This section seeks the strain along [1-100] under uniaxial stress that brings the band gap of AlInO3 (R3c) to 2.455 eV within 0.005 eV, using a series of LDA calculations in SIESTA 5.4.2. The crystal structures had been relaxed beforehand with PBEsol. The set of settings at which calculations were possible is limited to -1, 0, +1 and +2 %.

At 0 %, the initial run yields 2.437 eV. Being too low, the first value calls for a second run, since the appropriate direction cannot be inferred from one result. At +2 %, the value is 2.343 eV. The change took the value further from the target. Reversing direction, a run at -1 % gives 2.452 eV. This lies within the tolerance around the target of 2.455 eV, and the search ends after three runs.